Goal for MnZnS2 (Cm): find the biaxial strain in the (001) plane at which its band gap reaches 1.37 eV, within 0.01 eV. We calculate this with PBE in SIESTA 5.4.2. The structures used here were relaxed with PBEsol first. The available settings are limited to -0.75, 0, +0.75 and +1.5 %, and the answer must be sought among these.

First run at 0 %: 1.41 eV. That is too high, and one run doesn't show which way to go, so we tried -0.75 % next. It gives 1.37 eV. That matches 1.37 eV within the tolerance. Search finished.